The biaxial strain in the (100) plane at which the band gap of Si3GeO8 (C2/m) reaches 3.274 eV, within 0.010 eV, was determined by calculations with LDA in GPAW 26.7.0. Structural relaxation had been carried out beforehand with PBE. No runs can be made at settings other than -0.5, 0, +0.5 and +1 %.

The first run, at 0 %, gave 3.463 eV. Too high a value was obtained, and one run does not show which way to go. A second run at -0.5 % gave 3.563 eV. A straight line through the last two results gives about +0.94 % for the target. The nearest available setting is +1 %, which gave 3.272 eV. With this result the target of 3.274 eV is reached within the tolerance, and the search was ended after three runs.